### Determination of the share of Ge replaced by C that yields a target formation energy in Si7Ge4Sn (Cm)

This study seeks the share of Ge replaced by C that brings the formation energy of Si7Ge4Sn (Cm) to 0.298 eV/atom, within 0.010 eV/atom, by means of PET-OMat-S calculations with UPET. Runs could be performed exclusively at 0, 25, 50, 75 and 100 %, and no intermediate settings were considered.

At 100 %, the first result is 0.352 eV/atom. A result that is too high at the outermost setting leaves only one direction open. The subsequent run therefore used 50 %, for which the value was 0.267 eV/atom.

A linear estimate from the last two runs gives about 68 %. The nearest setting that can be used is 75 %, yielding 0.291 eV/atom. This falls within the tolerance, and the search is accordingly concluded.